Selecting single layers by electron affinity

Among 15 single layers, the target is an electron affinity of 5.7 eV to within 0.1 eV. Calculations use HSE06 in VASP and treat one candidate at a time. The geometries come from a prior relaxation with r2SCAN+D3(BJ).

Values of band gap from earlier calculations are available for all candidates and are shown in the following table.

```
candidate  band gap (eV)
Hf2TiS6            1.456
Bi2Te2S            1.457
Sb2Se3             1.010
MoTeSe             1.715
ZrSn3Se8           0.950
Hf3TiS8            1.640
GaSe               3.012
Sb6Te7Se2          1.047
CdCl2              5.436
CuI                3.373
SnS2               2.467
ZrHf2TiS8          1.584
ZrNCl              2.904
In2SeS             2.591
Sb2Te3             1.068
```

Among single layers, a larger band gap has mostly gone with a smaller electron affinity in earlier results, and the search uses this as a guide.

We start with Bi2Te2S: 4.4 eV.

Below target, so the search moves to ZrSn3Se8, with a smaller band gap (0.950 eV), and obtains 5.7 eV.

This value matches the target of 5.7 eV within the tolerance, so the search ends with this crystal.